**Selecting from crystals that contain molybdenum by Debye temperature**

The target is a Debye temperature of 382.6 K, within 10.0 K. The candidates are 8 crystals that contain molybdenum. Each run uses MACE-MPA-0 in MACE on one candidate. The candidates and their known mean atomic mass are listed below.

```
candidate  structure  mean atomic mass (u)
V2FeMo       Heusler                  63.4
W2MoN3          Amm2                  84.3
Cr3MoN2         Imm2                  46.7
NbIr2Mo5       P-4m2                 119.6
FePt2Mo         Pmmm                 135.5
NbCrMo2N4      P-3m1                  49.1
TaNbMo2      Heusler                 116.4
Ta4Co2WMo     P4/nmm                 140.2
```

For crystals that contain molybdenum, earlier results link mean atomic mass and Debye temperature. A higher value of one mostly comes with a lower value of the other. The choice of candidates follows this. The first run is for W2MoN3. It gives 600.6 K. The target is lower than this. A higher mean atomic mass is needed. Ta4Co2WMo, with 140.2 u, yields 324.6 K. The straight line through the last two results points to a mean atomic mass of about 128.5 u. The next candidate is FePt2Mo, at 135.5 u. Its value is 379.6 K. This is within the tolerance. This crystal is the one sought.